Selecting a crystal by elastic constant C11 among crystals that contain yttrium

We seek, among 14 crystals that contain yttrium, one whose elastic constant C11 is 222 GPa within 7 GPa, calculating the elastic constant C11 of one candidate at a time with SevenNet-0 in SevenNet 0.13.0.

Values of mean nearest-neighbour distance from earlier calculations are as follows.

```
candidate          mean nearest-neighbour distance (Å)
LaY4P5 (R-3m)                                    2.859
LiY3Zn2Pd2 (R-3m)                                2.772
Y2O3 (R-3c)                                      2.253
YV2InO8 (I-4)                                    1.853
Y2O3 (P-3m1)                                     2.289
La2YScO6 (P-3m1)                                 2.302
SrYCuAgO5 (P4mm)                                 2.150
YScAlN3 (P3m1)                                   2.229
LaYGa2O6 (P-3m1)                                 2.019
LiYRhSb (F-43m)                                  2.888
La5YO9 (P3m1)                                    2.405
YAl2GaO6 (R3)                                    1.950
Y3AlN4 (R-3m)                                    2.341
Y2GaInO6 (P-6m2)                                 2.086
```

Among crystals that contain yttrium, a larger mean nearest-neighbour distance has mostly gone with a lower elastic constant C11 in earlier results. The choice of candidate follows this trend.

1. First candidate: LiY3Zn2Pd2, with an elastic constant C11 of 71 GPa.
2. Below the target, so the choice moves to a smaller mean nearest-neighbour distance. Y2GaInO6 (2.086 Å) gives 218 GPa.

The result matches the target 222 GPa, so this is the crystal looked for. The search stops after two runs.